## The biaxial strain in the (001) plane at which NaLaZr2O6 (Imm2) reaches a target mean nearest-neighbour distance

We want to find the biaxial strain in the (001) plane at which the mean nearest-neighbour distance of NaLaZr2O6 (Imm2) reaches 2.177 Å, within 0.001 Å. We answer this with calculations using SevenNet-0 in SevenNet 0.13.0. The runs are limited to 0, +1.2, +2.4 and +3.6 %.

The first run is at 0 %. It gives 2.169 Å.

The result was too low, so the setting had to change. From physics, stretching a crystal usually moves its atoms apart. This points to +1.2 %, which gave 2.173 Å.

Fitting a straight line to the last two runs, we expect the target at about +2.4 %. We run at +2.4 %, as close as we can get. The result is 2.177 Å.

That is close enough to the target of 2.177 Å. The search stops here.